Using UPET with PET-MAD-S 1.6, candidates from 11 crystals of space group P4/mmm are calculated one by one until one has a mean nearest-neighbour distance of 2.893 Å within 0.040 Å. The table below lists the mean atomic mass of each candidate, which is already known.

<table>
<tr><th>candidate</th><th>mean atomic mass (u)</th></tr>
<tr><td>Cs2GeSnBr6</td><td>93.7</td></tr>
<tr><td>ReMoO6</td><td>47.3</td></tr>
<tr><td>Mg3ZnO4</td><td>25.3</td></tr>
<tr><td>BaNa4S2I2</td><td>60.8</td></tr>
<tr><td>LiPb</td><td>107.1</td></tr>
<tr><td>ScTaPb2O6</td><td>73.6</td></tr>
<tr><td>CaMgCl4</td><td>34.4</td></tr>
<tr><td>In2SeS</td><td>85.2</td></tr>
<tr><td>Cs2NaBiF6</td><td>61.2</td></tr>
<tr><td>ScP2S4Br</td><td>39.4</td></tr>
<tr><td>TiNbAl6</td><td>37.8</td></tr>
</table>

For crystals of space group P4/mmm, a higher mean atomic mass has mostly gone with a larger mean nearest-neighbour distance in earlier results. The choice is guided by that. For ScTaPb2O6, the first candidate, the mean nearest-neighbour distance is 2.141 Å. Too low. Turning to a higher mean atomic mass, the next candidate is Cs2GeSnBr6 (93.7 u), which gives 3.032 Å. From the last two results, a straight line points to a mean atomic mass near 90.6 u. Running In2SeS, at 85.2 u, gives 2.879 Å. The search ends here, after three runs: this crystal meets the target, 2.893 Å.